**Pressure and the Poisson's ratio of NbO (Pm-3m)**

At which pressure does the Poisson's ratio of NbO (Pm-3m) come to 0.292, within a tolerance of 0.001? This is established through calculations with PET-OMAD-S using UPET. For this purpose, computations are limited to the values 0, 1.5, 3 and 6 GPa.

An initial calculation at 0 GPa yields 0.287. Because the initial run employed an extreme setting and its result fell short of the target, the search can continue in one direction only. The setting 3 GPa is taken next and yields 0.292. The run at 3 GPa, giving 0.292, satisfies the target of 0.292 after two runs.